### The volume per atom of crystals that contain copper and the search for a target value

Task: find which of 12 crystals that contain copper has a volume per atom of 14.9 Å³ within 0.6 Å³, calculating the volume per atom with MACE-MPA-0 in MACE 0.3.16 for one candidate at a time. The table gives the known mean atomic mass for every candidate.

\begin{tabular}{lrr}
\hline
candidate & structure & mean atomic mass (u) \\
\hline
KNbCu2Se4 & Ama2 & 71.87 \\
MnCu3Sb2 & P4mm & 81.52 \\
GaCuBTe4 & I-4 & 93.50 \\
GaCd4CuO6 & P2/m & 56.58 \\
Cd2CuSnO4 & Pmm2 & 58.88 \\
In2Co3Cu3Ag3Pd & P3m1 & 85.59 \\
CaCu2GeTe4 & I-42m & 93.77 \\
LuYCu6 & R-3m & 80.64 \\
NiCuAgSn & F-43m & 87.20 \\
Al4CuIr & P4/mmm & 60.62 \\
Mg2CdCu3O6 & R32 & 37.30 \\
InCuAu2 & Pmmm & 143.08 \\
\hline
\end{tabular}

For crystals that contain copper, earlier results link a higher mean atomic mass mostly to a larger volume per atom. The next candidate is picked accordingly.

GaCd4CuO6 comes first and yields 12.8 Å³. Below the target, so a higher mean atomic mass is needed: Al4CuIr, at 60.62 u, gives 16.7 Å³. The result is too high. Cd2CuSnO4, with the lower mean atomic mass of 58.88 u, follows and gives 15.3 Å³. This matches 14.9 Å³ within the tolerance, so this crystal is the one looked for.